The question is at which biaxial strain in the (001) plane the density of TiNbN2 (P4/mmm) reaches 7.123 g/cm³, within 0.020 g/cm³. It is answered by calculations with PBEsol in Quantum ESPRESSO. At settings other than -1.6, -0.8, 0, +0.8 and +1.6 %, no runs could be done.

The calculation at 0 % serves as a starting point and gives 7.044 g/cm³.

The current result is too low, and stretching a crystal usually lowers its density. This fixes the side on which the next setting is chosen. At -0.8 % the calculation gives 7.131 g/cm³.

With this value the tolerance is met, and the search is complete.